Which of 13 crystals that contain phosphorus has a density of 4.4 g/cm³, within 0.1 g/cm³? The density is calculated for one candidate at a time. The calculations use r2SCAN in GPAW.

Each candidate comes with a known mean atomic mass. The values are listed here.

| candidate | mean atomic mass (u) |
|---|---|
| AlInP2 (R3m) | 50.94 |
| Sc4AsP3 (Pm-3m) | 43.46 |
| Sc2AlP3 (P-6m2) | 34.97 |
| AlInSbP (P-4m2) | 73.63 |
| Be3InAs2P (P-6m2) | 46.10 |
| BP (wurtzite) | 20.89 |
| In3AsP2 (P-3m1) | 80.22 |
| ScAlP2 (P3m1) | 33.47 |
| Ga2BP3 (P3m1) | 40.53 |
| AlGaInP3 (P3m1) | 50.74 |
| AlGaPN (P3m1) | 35.42 |
| AlIn2Sb2P (I-4m2) | 88.52 |
| B4SbAsP2 (Pmm2) | 37.73 |

Among crystals that contain phosphorus, a higher mean atomic mass mostly goes with a higher density. Earlier results show this. We use it to pick the next candidate.

The search begins with AlInP2. The density is 3.7 g/cm³. The value is too low. The next crystal, AlInSbP, has a higher mean atomic mass: 73.63 u. It gives 4.5 g/cm³. This crystal meets the target of 4.4 g/cm³. The search is complete.